Calculations with WC in ABINIT 10.8.3 are used to find which of 12 crystals of three elements reaches a minimum direct gap of 4.9 eV, within 0.2 eV. We go through the candidates one by one. The table below gives the mean atomic mass of each candidate, which is known in advance.

```
candidate         structure  mean atomic mass (u)
MgAgF3     cubic perovskite                 37.83
BaTiO3                  R3m                 46.64
Cs2PdBr6              Fm-3m                 94.63
MgBe2N2               P-3m1                 14.07
ZrSiC2               P6_3mc                 35.83
BaTiO3                 Amm2                 46.64
AlBiO3     cubic perovskite                 56.79
Ca2MgO3               P-3m1                 25.41
BaCdF4                 R-3m                 54.29
CsPbI3     cubic perovskite                144.16
LiScS2                 R-3m                 29.00
RbMgF3     cubic perovskite                 33.35
```

In earlier results for crystals of three elements, crystals with a higher mean atomic mass mostly show a smaller minimum direct gap. The choice of candidate follows this trend.

The first candidate is Ca2MgO3, which gives 4.4 eV. That is too low, so next we pick a crystal with a lower mean atomic mass: MgBe2N2, at 14.07 u. It gives 5.0 eV. That is close enough to 4.9 eV, and the search ends with this crystal.